Calculations with PET-OMAD-S in UPET 0.3.1 search 11 crystals that contain potassium for a volume per atom of 12.54 Å³, within 1.00 Å³. One candidate is calculated at a time.

Each candidate's mean atomic mass is known beforehand, as listed below.

| candidate | mean atomic mass (u) |
|---|---|
| RbK3I4 (Pm-3m) | 88.8 |
| K3AgCl4 (Pm-3m) | 45.9 |
| KLaHfTiO6 (F-43m) | 50.0 |
| RbKBr2 (P4/mmm) | 71.1 |
| K3Bi (P6_3/mmc) | 81.6 |
| K4Ag2AsP (Amm2) | 59.8 |
| KGaCuAs2 (P-4m2) | 64.4 |
| KNbO3 (Pm) | 36.0 |
| K3NaBr4 (Pm-3m) | 57.5 |
| K2InAgCl6 (Fm-3m) | 51.4 |
| KNaAl2Te4 (I422) | 78.3 |

In crystals that contain potassium, the mean atomic mass and the volume per atom mostly rise together, as earlier results show. Those with a higher mean atomic mass thus tend to have a larger volume per atom. This guided the search.

1. The search begins with RbKBr2, which gives 37.81 Å³.
2. This is too high. A crystal with a lower mean atomic mass is next. This is KNbO3, with a mean atomic mass of 36.0 u. It gives 12.88 Å³.

The crystal meets the condition. The search took two runs.